Among 11 crystals that contain zinc, the one with a minimum direct gap of 1.335 eV, within 0.050 eV, was sought. The minimum direct gap was calculated for one candidate at a time with PBEsol in ABINIT 10.8.3. The geometries were taken from an earlier relaxation with PBE. The following table gives the known mean atomic mass of every candidate.

| candidate | structure | mean atomic mass (u) |
|---|---|---|
| CdZnS2 | P-4m2 | 60.5 |
| Zn2Cd2TeSe3 | Fmm2 | 90.0 |
| Zn4CdTe5 | I-4m2 | 101.2 |
| Zn2SeS | P-4m2 | 60.4 |
| Zn2TeSe | P3m1 | 84.3 |
| MgZn3O4 | Cm | 35.6 |
| Zn3CdS4 | P3m1 | 54.6 |
| Mg2Zn2TeSe3 | Fmm2 | 68.0 |
| Zn4PbS5 | I-4m2 | 62.9 |
| ZnCl2 | I-42d | 45.4 |
| Zn2Pb2TeSe3 | Fmm2 | 113.7 |

The selection was guided by earlier results for crystals that contain zinc, in which a higher mean atomic mass is mostly accompanied by a smaller minimum direct gap.

1. The first candidate is Zn2TeSe, whose minimum direct gap was calculated as 0.383 eV.
2. As the value fell short of the target, CdZnS2, whose mean atomic mass is lower at 60.5 u, was calculated next and gave 1.209 eV.
3. The two most recent results, joined by a straight line, point to a mean atomic mass of roughly 56.9 u. Zn3CdS4, with 54.6 u, is the nearest remaining candidate, and its calculation gave 1.381 eV.

The search was accordingly concluded, this crystal being the one that was looked for.